### Adjustment of pressure to reach a target mean nearest-neighbour distance in W (bcc)

For W (bcc), the pressure is sought at which the mean nearest-neighbour distance equals 2.723 Å within a tolerance of 0.001 Å. The mean nearest-neighbour distance is calculated with r2SCAN+SOC using VASP. Calculations are available only at 0, 2, 4 and 8 GPa.

A first calculation at 0 GPa yields 2.734 Å. Pressure usually brings the atoms closer together, as is known. As the value so far is too high, the search continues with 4 GPa, which produces 2.723 Å. The value is thus close enough to the target of 2.723 Å, and the search concludes.